Calculations with SCAN in VASP are used to find the pressure at which CsBr (rock salt) has a lattice parameter a of 7.14 Å, to within 0.02 Å. At settings other than 0, 1, 2 and 3 GPa, no runs could be done.

We start at 2 GPa, which gives 7.01 Å. Up to this point the value was too low. It is known that pressure usually shortens the lattice parameters, so the search moved to 0 GPa and obtained 7.28 Å. A linear estimate from the last two runs puts the target at about 1.0 GPa, so the next run is at 1 GPa, the nearest setting available. It gives 7.13 Å. This meets the target within the tolerance, which ended the search.